Among crystals that contain gallium, one crystal with the wanted effective hole mass

Which of 12 crystals that contain gallium has an effective hole mass of 0.143 mₑ, within 0.010 mₑ? The effective hole mass is calculated with LDA in CP2K, one candidate at a time.

The table below lists the minimum direct gap for each candidate, taken from earlier calculations.

```
candidate,structure,minimum direct gap (eV)
GaIn2P3,Imm2,0.75
GaB3As2N2,Pmm2,1.12
Sc3GaN4,P-43m,1.97
AlGa5P6,P31m,1.40
AlGa4N5,I-4m2,2.23
YAl2GaN4,C2/m,1.88
Ga8Te2Se3S3,P3m1,0.47
GaAgSeS,I2_12_12_1,0.51
Ga3B2P5,R3m,1.02
AlGa2InSb4,Pm,0.30
Al4Ga2As4PN,C222,0.39
Ga2TeSe,P6_3mc,0.31
```

Among crystals that contain gallium, a larger minimum direct gap has in earlier results mostly gone with a larger effective hole mass. The search makes use of this.

The calculation for AlGa4N5, the first candidate, gives an effective hole mass of 0.442 mₑ. As the value is above the target, YAl2GaN4 is tried next, having a smaller minimum direct gap (1.88 eV). It yields 0.465 mₑ. Against the rule of thumb, YAl2GaN4 lies further from the target. Other factors besides the minimum direct gap evidently play a part, and the search goes on. Since the result is too high, AlGa5P6 is chosen next for its smaller minimum direct gap of 1.40 eV. The result is 0.274 mₑ. This is too high, so a crystal with a smaller minimum direct gap is taken next: GaB3As2N2, whose minimum direct gap is 1.12 eV. It gives 0.281 mₑ. Contrary to expectation, the result for GaB3As2N2 moved away from the target. This shows that the minimum direct gap alone is not decisive. The search proceeds. As the value is above the target, Ga3B2P5 is tried next, having a smaller minimum direct gap (1.02 eV). It yields 0.244 mₑ. Since the result is too high, GaIn2P3 is chosen next for its smaller minimum direct gap of 0.75 eV. The result is 0.140 mₑ. This crystal fulfils the requirement. No further candidates are examined.